Target: a volume per atom of 16.9 Å³, with a tolerance of 0.2 Å³. Candidates: 11 crystals that contain tantalum. Each is calculated in turn with MACE-MPA-0+D3(BJ) in MACE. Here are the candidates with their known mean atomic masses:

```
candidate	structure	mean atomic mass (u)
TaAlO4	C2/m	45
TaNbAs2	Imm2	106
Ba2TaBiO6	P2_1/c	76
TaNbO5	P2_1/m	51
TaAlO4	I4_1md	45
NaTaSe3	R3c	88
TaNbAl2O8	Cm	38
Sc2TaNbO8	I-4	41
K3TaSb2O9	P-3m1	46
LuTaO4	P2/c	70
ScTa2InO8	P2	54
```

We choose candidates with one rule in mind: in earlier results for crystals that contain tantalum, those with a higher mean atomic mass mostly had a larger volume per atom.

The calculation for LuTaO4, our first candidate, gives a volume per atom of 11.8 Å³. The result is below the target, which points to a crystal with a higher mean atomic mass. For TaNbAs2, with a mean atomic mass of 106 u, the value obtained is 17.0 Å³. That matches the target within the tolerance. This crystal is the one we were looking for.